**A target density of states near the Fermi level among crystals of space group Pmm2 that contain carbon**

Among 10 crystals of space group Pmm2 that contain carbon, we look for a density of states near the Fermi level of 0.175 states/eV per atom within 0.010 states/eV per atom, computing each candidate with rev-vdW-DF2 in Quantum ESPRESSO. The candidates and their known mean atomic mass are:

\begin{tabular}{lr}
\hline
candidate & mean atomic mass (u) \\
\hline
GeSn4C3 & 72.9 \\
NbSiSnC & 62.9 \\
SiSnC2 & 42.7 \\
GePb4C3 & 117.2 \\
Si4GeC3 & 27.6 \\
GePb3C4 & 92.8 \\
SiPb2C & 113.6 \\
SiC & 20.0 \\
Si3GeC4 & 25.6 \\
TaSiC2 & 58.3 \\
\hline
\end{tabular}

Among crystals of space group Pmm2 that contain carbon, a higher mean atomic mass mostly goes with a higher density of states near the Fermi level, according to earlier results. We use this to pick the next candidate. The first candidate is GeSn4C3, and its density of states near the Fermi level comes out as 0.218 states/eV per atom. Too high. Next comes NbSiSnC, with a lower mean atomic mass of 62.9 u. We obtain 0.627 states/eV per atom. Against the rule of thumb, NbSiSnC takes us further from the target, so the mean atomic mass alone does not decide. The search goes on. To lower the result, we pick Si3GeC4, whose mean atomic mass is lower at 25.6 u. The calculation gives 0.185 states/eV per atom. This crystal matches the target of 0.175 states/eV per atom, and the search stops after three runs.